# Tuning the lattice parameter a of ZrS3 (single layer) through the share of Zr replaced by Hf

To find the share of Zr replaced by Hf at which ZrS3 (single layer) attains a lattice parameter a of 3.597 Å, within 0.001 Å, we performed a series of PBEsol calculations with GPAW. Since runs are possible only at 0, 25, 50, 75 and 100 %, the answer is restricted to these values.

We began at 25 %, where the calculation yields 3.591 Å.

As this falls short of the target and the direction of the dependence was not yet known, we made a second run at 75 % and obtained 3.578 Å.

From a linear estimate through the previous two runs, the target should lie at about 2 %. The closest setting that can be used is 0 %, and it gives 3.597 Å.

The result is thus within the tolerance, and the search concluded after three runs in total.

All calculations referred to in the preceding paragraphs are gathered in the table below, listed chronologically.

| share replaced (%) | a (Å) |
|---|---|
| 25 | 3.591 |
| 75 | 3.578 |
| 0 | 3.597 |